Target band gap of MoSeS (R3m): scan over pressure

At which pressure does the band gap of MoSeS (R3m) come to 0.792 eV, within 0.010 eV? Runs with G0W0@PBE in VASP were made to find out. The structures used here came from an earlier relaxation with PBE+D3(BJ). Only the settings 0, 1, 2, 3 and 4 GPa were available for the runs.

The search began at 0 GPa, which gave 1.059 eV.

With the first run already at the end of the available settings and its result too high, only one side was left to search. The run at 1 GPa followed and gave 0.979 eV.

The last two runs, joined by a straight line, met the target near 3.3 GPa. The next run used 3 GPa, as near as was available, and gave 0.853 eV.

From the last two runs, a linear estimate pointed to about 4.0 GPa. At 4 GPa, the nearest setting available, the result was 0.797 eV.

The result fell within the tolerance, and no further runs were needed.

Each run described above appears below, in the order in which it was made.

```
pressure (GPa),band gap (eV)
0,1.059
1,0.979
3,0.853
4,0.797
```